**Finding a target elastic constant C11 among crystals of four elements**

Calculations with MACE-MPA-0 in MACE 0.3.16, done one candidate at a time, were used to find which of 13 crystals of four elements has an elastic constant C11 of 72 GPa, within 10 GPa. Known mean nearest-neighbour distances from earlier calculations, per candidate:

<table>
<tr><th>candidate</th><th>structure</th><th>mean nearest-neighbour distance (Å)</th></tr>
<tr><td>AlGa5SbAs5</td><td>P3m1</td><td>2.498</td></tr>
<tr><td>Sc2AlGaSe6</td><td>R3</td><td>2.581</td></tr>
<tr><td>GdCo2SiGe</td><td>I4mm</td><td>2.447</td></tr>
<tr><td>Zr2GeSnO8</td><td>I-42m</td><td>1.973</td></tr>
<tr><td>Al3Ga3As4N2</td><td>P3m1</td><td>2.207</td></tr>
<tr><td>Cr2AlWN4</td><td>P3m1</td><td>2.052</td></tr>
<tr><td>Ca2SnPBr3</td><td>P4/mmm</td><td>2.929</td></tr>
<tr><td>LiZn3SbO6</td><td>R-3c</td><td>2.006</td></tr>
<tr><td>BaSrZr2O6</td><td>Fm-3m</td><td>2.288</td></tr>
<tr><td>ZrTi3TaN5</td><td>I4mm</td><td>2.100</td></tr>
<tr><td>Mg4SiSn3N8</td><td>P3m1</td><td>1.956</td></tr>
<tr><td>Li2FeIrO4</td><td>R-3m</td><td>2.105</td></tr>
<tr><td>MgGeSbN</td><td>P3m1</td><td>2.142</td></tr>
</table>

Among crystals of four elements, a larger mean nearest-neighbour distance has mostly gone with a lower elastic constant C11 in earlier results, so the search uses that.

First candidate: Mg4SiSn3N8, with an elastic constant C11 of 217 GPa.

That is above target. Next is BaSrZr2O6, with a larger mean nearest-neighbour distance of 2.288 Å. Result: 300 GPa.

BaSrZr2O6 goes the wrong way relative to the trend. Mean nearest-neighbour distance alone does not decide the outcome. Since the value is too high, a larger mean nearest-neighbour distance is needed. Ca2SnPBr3, with 2.929 Å, gives 69 GPa.

This crystal meets the target within the tolerance. Total: three runs.